For TaBi2SbO8 (Cm), we search for the biaxial strain in the (010) plane that brings the volume per atom to 14.00 Å³. A result within 0.03 Å³ counts as a match. The method is SevenNet-0, and the program is SevenNet. The runs are limited to -0.75, 0, +0.75 and +1.5 %.

We begin with a run at 0 %. It gives 14.16 Å³. The result was too high, so the setting had to change. From physics, stretching a crystal usually gives it more volume. This points to -0.75 %, which gave 13.98 Å³. That is close enough to the target of 14.00 Å³. The search stops here.